Among 13 crystals that contain bismuth, I looked for a bulk modulus of 21.1 GPa to within 5.0 GPa, calculating one candidate at a time with PBE in the unnamed code.

Here is the mean nearest-neighbour distance of each candidate, as found in earlier calculations.

```
candidate   structure  mean nearest-neighbour distance (Å)
BaNaTiBiO6      F-43m                               2.1723
CuBiO2           P4mm                               2.1282
In2Ni3Bi2        C2/m                               2.6487
NaLi2Bi3S6       C2/m                               2.7756
Bi5Sb3            R3m                               3.0366
LaScAlBiO6         R3                               2.0695
LuScAlBiO6         R3                               2.0432
AlGaBi2         P-4m2                               2.7901
AgBiO2           R-3m                               2.1588
Ca4NbBiS8        C2/m                               2.5736
Nb6BiSb          Pm-3                               2.7215
Na6BiAs        P4/mmm                               3.1943
AlInBiP           R3m                               2.5322
```

Earlier results for crystals that contain bismuth show that those with a larger mean nearest-neighbour distance mostly have a lower bulk modulus, and I used this to guide my choice.

I started with In2Ni3Bi2, which gives 65.0 GPa.

The value is too high, so the next candidate has a larger mean nearest-neighbour distance: Bi5Sb3, at 3.0366 Å, giving 31.3 GPa.

Fitting a straight line to the last two results suggests a mean nearest-neighbour distance of about 3.1540 Å. The nearest remaining candidate, Na6BiAs with 3.1943 Å, gives 21.2 GPa.

That meets the target of 21.1 GPa, so this crystal is the one.